At which thickness of a film with (110) faces does the minimum direct gap of In2PN (Pmc2_1) reach 0.43 eV, within 0.03 eV? Calculations with PBEsol in the unnamed code answer this. Runs can be made at 6.6, 10, 13.3 and 16.6 Å only.

A first calculation at 10 Å yields 0.73 eV. The value is above the target. The direction is not yet known, so a second run follows at 6.6 Å. The result is 1.04 eV. The target lies in the other direction. The next run is made at 13.3 Å. It gives 0.56 eV. The last step went the right way but not far enough. The next run is at 16.6 Å, further on. It gives 0.43 eV. This is within the tolerance, and the search ended.